The aim is to find which of 16 point defects in crystals that contain arsenic has a change in volume per atom of 2.2 %, within 0.2 %. The change in volume per atom is calculated for one candidate at a time with PBEsol in VASP 6.6.1.

For each candidate, the distance to the site's neighbours from earlier calculations is given below.

| candidate | crystal structure | defect | mean distance to neighbours (Å) |
|---|---|---|---|
| AlGa2Sb2As | Cmc2_1 | 25% Te | 2.739 |
| Al2Ga3SbAs4 | R3m | 8.33% Se | 2.565 |
| Al4Ga3As5P2 | Cm | 25% Sn | 2.660 |
| Al7Sb3As2P2 | R3m | Si-doped, cell of 42 atoms | 2.440 |
| MgSiAs2 | I-42d | S-doped, cell of 32 atoms | 2.462 |
| NaSrAs | P-62m | Te-doped, cell of 27 atoms | 3.189 |
| Ga4InAs5 | I-4 | 25% Be | 2.250 |
| Ga3AsP2 | Cmc2_1 | 16.7% Zn | 2.373 |
| Al2In4SbAs5 | Cm | Sn-doped, cell of 24 atoms | 2.708 |
| Sr2Sc2As2C | P-6m2 | Ge-doped, cell of 28 atoms | 2.703 |
| AlGa5As4P2 | Pmm2 | Si-doped, cell of 24 atoms | 2.339 |
| Al4SbAs2P | P3m1 | Sn-doped, cell of 32 atoms | 2.591 |
| Ga3In2As4P | R3m | Si-doped, cell of 30 atoms | 2.431 |
| Ga4In2As5P | Pmm2 | Zn-doped, cell of 24 atoms | 2.413 |
| FeAs2 | Pnnm | S-doped, cell of 24 atoms | 2.305 |
| Ga4As3N | P-43m | Se-doped, cell of 32 atoms | 2.525 |

In earlier results for point defects in crystals that contain arsenic, the distance to the site's neighbours and the change in volume per atom mostly rise together: a larger distance to the site's neighbours comes with a larger change in volume per atom. This is used to select candidates.

The first candidate is Ga3AsP2 with 16.7% Zn, with a change in volume per atom of −0.8 %. Below target. Next is Ge-doped Sr2Sc2As2C, chosen for its larger distance to the site's neighbours (2.703 Å), with the result 4.9 %. Fitting a straight line to the last two points gives a target distance to the site's neighbours near 2.547 Å. Al2Ga3SbAs4 with 8.33% Se, with 2.565 Å, is the nearest candidate left and gives 0.6 %. Joining the two most recent results by a straight line indicates a distance to the site's neighbours of about 2.616 Å. Among those left, Sn-doped Al4SbAs2P (2.591 Å) lies nearest and gives 2.2 %. This crystal is the one that was looked for, and the search ends here.